We look among 11 crystals of space group C222 for one with a formation energy of -0.314 eV/atom, within 0.020 eV/atom. The formation energy is calculated with PET-OMAD-S in UPET, one candidate after another.

As a starting point, earlier calculations supply the volume per atom of each candidate, summarised below.

| candidate | volume per atom (Å³) |
|---|---|
| AlGa2In2N5 | 12.72 |
| Hf2TiWSi8 | 14.64 |
| AlGa2In3As6 | 25.42 |
| ZrTiV2Si8 | 13.76 |
| Ta2VSi6 | 13.75 |
| CdAuPb8 | 29.23 |
| PdPtSn8 | 23.44 |
| TiTa2Si6 | 14.15 |
| Ta2NbGe6 | 15.83 |
| AlGa2In3P6 | 22.70 |
| AlGa2In3Sb6 | 31.58 |

For crystals of space group C222, earlier results indicate that the formation energy is mostly higher where the volume per atom is larger. The choice of candidates follows this trend. The search opens with AlGa2In3Sb6, which gives -0.087 eV/atom. The result lies above the target, and we therefore turn to a crystal with a smaller volume per atom: AlGa2In3As6, whose volume per atom is 25.42 Å³. It gives -0.257 eV/atom. From a straight line through the two latest results, the target should be near a volume per atom of 23.35 Å³. The nearest candidate left is PdPtSn8, at 23.44 Å³, with a result of -0.313 eV/atom. This value lies within the tolerance of the target, so this crystal is the one we were looking for.